CuO (P6_3/mmc): adjusting pressure to reach a given lattice parameter c

Target: a lattice parameter c of 15.9866 Å for CuO (P6_3/mmc), to within 0.0700 Å, by varying the pressure. Calculations were done with PBE+D3(BJ) in VASP 6.6.1. Calculations can only be run at the following settings: 0, 1.5, 3 and 4.5 GPa.

We started at 0 GPa, which gives 16.9959 Å. Pressure usually shortens the lattice parameters, as is well established. With the value too high, the search moves to 3 GPa and obtains 15.9955 Å. That falls within the tolerance, which ends the search after two runs.